The mean nearest-neighbour distance of WS2 (single layer) should come to 2.390 Å, give or take 0.003 Å. We vary the biaxial strain in its plane and compute the mean nearest-neighbour distance with Stillinger-Weber in LAMMPS 22 Jul 2025. Calculations exist for -2, -1, 0, +1 and +2 % and for no other settings.

First run: -2 %, giving 2.362 Å. So far the result is too low. We know that stretching a crystal usually moves its atoms apart. This points to -1 %, which gives 2.376 Å. The linear estimate is about 0.0 %. We use 0 %, the nearest setting, and obtain 2.389 Å. This is within the tolerance, so the search ends.

All runs described above are listed here in order.

```
strain (%)  mean nearest-neighbour distance (Å)
-2                                        2.362
-1                                        2.376
0                                         2.389
```